Adjusting the ionisation energy of BN (zinc blende) by varying the thickness of a film with (110) faces

This section shows how the thickness of a film with (110) faces needed for an ionisation energy of 7.62 eV in BN (zinc blende) can be found by calculation. We accept a deviation of 0.01 eV and use HSE06@PBE in GPAW. It should be mentioned that the crystal structures were taken from an earlier relaxation with PBEsol. Only the settings 3.8, 8.9, 14 and 19.1 Å are available for the calculations.

Our starting point is 8.9 Å, which gives 7.57 eV.

This is too low. Since a single run does not tell us in which direction to go, we make a second run at 3.8 Å, which gives 7.17 eV.

The change went the wrong way. A run on the other side, at 19.1 Å, yields 7.62 eV.

Since this value is close enough to the target of 7.62 eV, the search is complete. It took three runs.